## Worked solution: matching the ionisation energy of GaSe (single layer) by choice of biaxial strain in its plane

Question: for which biaxial strain in its plane is the ionisation energy of GaSe (single layer) equal to 6.306 eV, within 0.010 eV? I settle it with calculations at the HSE06@PBE level in GPAW. All structures were first relaxed with PBEsol, and I used them as they were. Only the following settings can be computed: -2, -1, 0, +1 and +2 %.

Starting at +2 %, I get 6.207 eV. Starting from the extreme setting gave a value that is too low, so I move inward to +1 %. The result is 6.255 eV. A straight line through the last two runs reaches the target at about -0.1 %. The nearest available setting is 0 %, which gives 6.309 eV. With this I have met the target of 6.306 eV after three runs.